We look for the share of B replaced by Al that brings the mean nearest-neighbour distance of BN (P-6m2) to 1.554 Å, allowing a tolerance of 0.010 Å. The calculations use r2SCAN+rVV10 in VASP. Since calculations could be done at 0, 33.3, 50, 83.3 and 100 % only, the question must be answered among these values.

At 33.3 %, the starting point, the result is 1.513 Å. This is too low, and a single run does not tell us which way to move, so a second run is made at 83.3 %. It gives 1.685 Å.

The linear estimate from the last two runs is about 45 %. The nearest setting we can use is 50 %, giving 1.549 Å. Since this is within the tolerance of the target value, the search is complete after three runs.